# A search over the biaxial strain in the (110) plane for a target minimum direct gap of TiO2 (P4_2/mnm)

Calculations with G0W0@PBE in VASP are used to find a biaxial strain in the (110) plane for TiO2 (P4_2/mnm). At that setting, the minimum direct gap should equal 3.17 eV within 0.01 eV. The structures used here come from an earlier relaxation with LDA. Calculations are available only at the following settings: -3, -1.5, 0, +1.5 and +3 %.

The search starts at -3 %, which gives 3.45 eV. The value from the first run is too high. That run used the outermost setting, so nothing lies further in that direction. We therefore turn to -1.5 %, and obtain 3.33 eV.

A straight line through the two latest results suggests about +0.5 %. Since 0 % is the nearest setting, we run there. It gives 3.27 eV. A linear estimate from the last two results points to about +2.5 %. We take the closest setting, +3 %, and obtain 3.17 eV. That value falls within the tolerance, and the search stops here.